Ta5NbN6 (Imm2): adjusting biaxial strain in the (001) plane to reach a set mean nearest-neighbour distance

The mean nearest-neighbour distance of Ta5NbN6 (Imm2) should come to 2.0975 Å, within 0.0005 Å. The biaxial strain in the (001) plane that achieves this is sought with PBE in VASP. Runs are possible only at -0.8, 0, +0.8 and +1.6 %.

The first run, at −0.8 %, gives 2.0891 Å.

Because stretching a crystal usually moves its atoms apart, a value that is too low calls for a move toward +0.8 %. There the result is 2.0975 Å.

Close enough to 2.0975 Å. The search stops after two runs.